**Which of the copper vacancies has the wanted defect formation energy**

We look among 10 copper vacancies for one whose defect formation energy is 1.598 eV, to within 0.050 eV. Each candidate is calculated separately with PBEsol in VASP. From earlier calculations, the outward shift of the neighbours of each candidate is already known:

| candidate | crystal structure | defect | mean outward shift of neighbours (Å) |
|---|---|---|---|
| AlCoCu | P3m1 | Cu vacancy, cell of 26 atoms | 0.0 |
| AlCu | C2/m | Cu vacancy (site 2 of 3), cell of 29 atoms | 0.0 |
| Ni4CuAgSn2 | R-3m | Cu vacancy, cell of 31 atoms | 0.0 |
| Al4NiCu3 | Pmmm | Cu vacancy (14-fold site), cell of 31 atoms | 0.0 |
| YZnCuP2 | P3m1 | Cu vacancy, cell of 29 atoms | 0.0 |
| Zn2InCuSe4 | I-42m | Cu vacancy, cell of 31 atoms | −0.1 |
| NiCuSi | half-Heusler | Cu vacancy, cell of 23 atoms | −0.7 |
| Al5Cu4Ir | P4/m | Cu vacancy, cell of 29 atoms | −0.1 |
| Ba2LaTaCu2O8 | P4/mmm | Cu vacancy, cell of 27 atoms | 0.1 |
| CrCuS2 | R3m | Cu vacancy, cell of 27 atoms | 0.0 |

Among copper vacancies, a larger outward shift of the neighbours has mostly gone with a higher defect formation energy in earlier results, so the search uses that.

1. The Cu vacancy in YZnCuP2 first. Its defect formation energy is 0.955 eV.
2. The result is below the target, so we move to a larger outward shift of the neighbours. The Cu vacancy in Ba2LaTaCu2O8 has 0.1 Å and gives 1.577 eV.

That settles it. This crystal is the one looked for.